The minimum direct gap of YGaN2 (P3m1) depends on the biaxial strain in the (0001) plane. We look for the biaxial strain in the (0001) plane that gives 2.435 eV, within 0.020 eV. For this we run HSE06@PBE calculations in GPAW 26.7.0. Before these calculations, all structures were relaxed with PBEsol. The calculations can be done only at -3, -2, -1 and 0 %.

We begin with -3 %. This gives 2.631 eV. The first run used the setting at one end of the range, and its result was too high. Only settings on one side of it are left. The next run uses -1 %. It gives 2.423 eV. The value lies within the tolerance. We stop after two runs. The runs can be interpolated. Exactly 2.435 eV then corresponds to about -1.12 %.